This search uses PBE in VASP to calculate the surface energy of 12 films with (11-20) faces, one at a time, until one comes to 1.8 J/m² within 0.1 J/m². Here is the mean nearest-neighbour distance for each candidate, taken from earlier calculations.

```
candidate        crystal structure   film  mean nearest-neighbour distance (Å)
MgB2(11-20)                 P6/mmm  6.2 Å                               1.8977
In2SbAs(11-20)                R-3m  6.2 Å                               2.8262
AlGaInP3(11-20)               P3m1  6.0 Å                               2.3896
ScCuS2(11-20)                 P3m1  3.8 Å                               2.3027
Ga2SbP(11-20)                 P3m1  4.1 Å                               2.3981
ZnS(11-20)                  P6_3mc  7.7 Å                               2.2921
ZrNbN2(11-20)                P-6m2  6.1 Å                               2.0999
HfWC(11-20)                   P3m1  4.7 Å                               2.1008
NbMoN2(11-20)                P-6m2  4.4 Å                               2.0199
YbTlSeS(11-20)                 R3m  4.2 Å                               2.7132
Ga2CO(11-20)                  P3m1  5.0 Å                               1.9370
ScGaN2(11-20)                 P3m1  5.1 Å                               1.9477
```

Among films with (11-20) faces, a larger mean nearest-neighbour distance has mostly gone with a lower surface energy in earlier results. That is used here to pick candidates.

We start with AlGaInP3(11-20). Its surface energy comes out at 0.7 J/m². The result is below the target. Moving to a smaller mean nearest-neighbour distance, we try NbMoN2(11-20) (2.0199 Å), which gives 1.8 J/m². This crystal fits the target, and the search ends here.